Adjusting biaxial strain in the (001) plane to reach a set maximum zone-centre phonon frequency without LO shift for LiPd (CsCl type)

For LiPd (CsCl type), the biaxial strain in the (001) plane giving a maximum zone-centre phonon frequency without LO shift of 397.4 cm⁻¹ within 0.5 cm⁻¹ is sought by calculation (PBEsol, CP2K). Settings that can be run are limited to -1, 0, +1 and +2 %.

Run 1, at -1 %, gives 406.9 cm⁻¹. The starting setting was the end of the available range, and its value was too high. The search can move in one direction only. Next: +1 %, giving 396.2 cm⁻¹. Bracket -1 % to +1 %. Intermediate run at 0 %: 397.5 cm⁻¹. The target was 397.4 cm⁻¹, and this result is within tolerance. Done. By interpolation between the runs, the exact value 397.4 cm⁻¹ corresponds to about +0.08 %.